**Solution: the thickness of a film with (001) faces needed for a given ionisation energy of AlN (rock salt)**

Problem: find the thickness of a film with (001) faces for which the ionisation energy of AlN (rock salt) is 4.78 eV, within 0.02 eV. Method: calculations with PBE+D4, carried out in CP2K. The crystal structures were relaxed beforehand with PBEsol. We are restricted to runs at 4, 10.1, 16.2 and 22.2 Å.

A first run is made at 10.1 Å, and it gives 4.89 eV. The value lies above the target, but from one run we cannot tell which way to move. A run at 16.2 Å gives 4.83 eV. We are moving the right way but have not arrived yet, so we continue to 22.2 Å. The result is 4.77 eV. This is within the tolerance of the target, so the search ends here.